The target is a volume per atom of 14.56 Å³, within 0.20 Å³, among 12 crystals of space group C2/c that contain oxygen. Each candidate is calculated in turn with r2SCAN, using VASP.

Below, the candidates appear with their mean atomic mass, which is known in advance.

```
candidate  mean atomic mass (u)
LuTiSi2O7                  35.5
NaMgAlO3                   20.4
NaMgBO3                    17.7
TaPO5                      41.7
VAg3O4                     54.8
GeO2                       34.9
VPO5                       23.1
LuScTi2O7                  38.9
Li2ZrO3                    25.5
Nb2O2F3                    39.3
NaMgGaO3                   27.5
ZnSi2SnO6                  33.6
```

In earlier results for crystals of space group C2/c that contain oxygen, crystals whose mean atomic mass is higher mostly had a larger volume per atom. The search follows this rule within the family.

A first calculation, for NaMgGaO3, yields 11.51 Å³.

With the result too low, TaPO5 is chosen for its higher mean atomic mass of 41.7 u. It returns 12.67 Å³.

The value is below the target. A candidate with a higher mean atomic mass, VAg3O4 at 54.8 u, gives 14.45 Å³.

With this result, the crystal sought has been found, and the search stops after three runs.